Adjusting the strain along [010] under uniaxial stress to set the mean nearest-neighbour distance of WSiGe (Cm)

The question was at which strain along [010] under uniaxial stress the mean nearest-neighbour distance of WSiGe (Cm) would reach 2.6051 Å, within 0.0008 Å. Calculations with PBEsol in GPAW 26.7.0 were used to answer it. Only the settings -4.5, -3, -1.5 and 0 % were open to calculation.

The value obtained in the first run, at 0 %, was 2.6211 Å. Because stretching a crystal usually moves its atoms apart, and the value up to this point was too high, -3 % was taken as the next setting. It yielded 2.6114 Å.

The last two runs, joined by a straight line, pointed to about -4.9 %. The next run was therefore made at -4.5 %, the nearest setting available, and gave 2.6047 Å. The result was therefore close enough to the target of 2.6051 Å, and no further runs were made.